The question is which pressure brings the density of ZrHfSe2O2 (Pmm2) to 6.91 g/cm³, within 0.05 g/cm³. Calculations with PET-MAD-S 1.6+D3(BJ) in UPET answer it. Runs are possible only at 0, 2.5, 5 and 10 GPa.

Starting at 0 GPa yields 6.45 g/cm³. The value so far is too low. It is known that pressure raises the density. This points to 5 GPa. The run there gave 6.76 g/cm³. The value improved but still misses the target. The search moves on to 10 GPa and gets 7.03 g/cm³. No available setting hits 6.91 g/cm³ within the tolerance. The target lies between the results for 5 GPa and 10 GPa. The closest is 10 GPa, with 7.03 g/cm³. Interpolating linearly between 5 GPa and 10 GPa gives about 7.8 GPa.